Searching crystals of space group Cm that contain oxygen for a chosen volume per atom

Among 16 crystals of space group Cm that contain oxygen, one was sought with a volume per atom of 13.4 Å³, within 0.2 Å³. The SevenNet-0 calculations, run in SevenNet, took one candidate at a time.

For each candidate, the mean atomic mass was known beforehand:

```
candidate      mean atomic mass (u)
ZrHfTiPb3O9                      72
LuGaO3                           59
Zn3In2GeO8                       45
SiGeN2O                          29
MgCd2O3                          50
Ti3VO8                           27
Mg2SiGeO6                        25
GeSn3O8                          46
MgZnCdO3                         42
AlGa2BiO6                        47
In3Cu5O4                         61
NbSb3O10                         44
TaBi2SbO8                        71
Mg2SiGeSn2O10                    34
NaCo5O3F5                        33
Sc2In4O9                         46
```

Earlier results for crystals of space group Cm that contain oxygen showed that those with a higher mean atomic mass mostly had a larger volume per atom, and this guided the choice.

Ti3VO8 was calculated first. Its volume per atom came to 12.2 Å³.

Since the value was below the target, Mg2SiGeSn2O10 was tried next, with a higher mean atomic mass of 34 u. The result was 11.9 Å³.

The result for Mg2SiGeSn2O10 moved away from the target, against the rule of thumb, so the mean atomic mass was not all that counted. The search went on. Since the value was below the target, GeSn3O8 was tried next, with a higher mean atomic mass of 46 u. The result was 13.4 Å³.

This was the crystal in question, since its value lay within the tolerance of the target.